Identification of a crystal with a given minimum direct gap among crystals that contain indium

The question addressed was which of 10 crystals that contain indium attains a minimum direct gap of 2.54 eV, within 0.10 eV. The minimum direct gap was calculated successively for single candidates, using HSE06 with VASP 6.6.1. All structures had been relaxed previously, using r2SCAN. The table below gives the previously known mean atomic mass of each candidate.

```
candidate           mean atomic mass (u)
In4As3P (R3m)                       89.4
GaIn3Te2Se2 (F222)                 103.4
Ga2In3As5 (R3m)                     85.9
Sc2In2P3F3 (C2)                     46.9
InAlN2 (Pmc2_1)                     42.5
AlIn3P4 (P-43m)                     61.9
Ba2TaInO6 (Fm-3m)                   66.6
Sc3Al2InN6 (Pmm2)                   32.3
AlInCu2O4 (P-3m1)                   41.6
InSiP (R3m)                         58.0
```

For crystals that contain indium, it was found earlier that the minimum direct gap is mostly smaller where the mean atomic mass is higher. This trend is used in selecting candidates.

A first calculation for AlIn3P4 gave 2.06 eV.

Since the last result was too low, a candidate with a lower mean atomic mass was taken. For InSiP (58.0 u), 1.54 eV was obtained.

The result for InSiP moved away from the target, contrary to the rule of thumb. The mean atomic mass is therefore not the only factor, and the search was continued. A result below the target was obtained, so InAlN2 was selected, having a lower mean atomic mass of 42.5 u. The calculation gave 2.52 eV.

This crystal meets the tolerance and is recorded as the result of the search, which required three runs.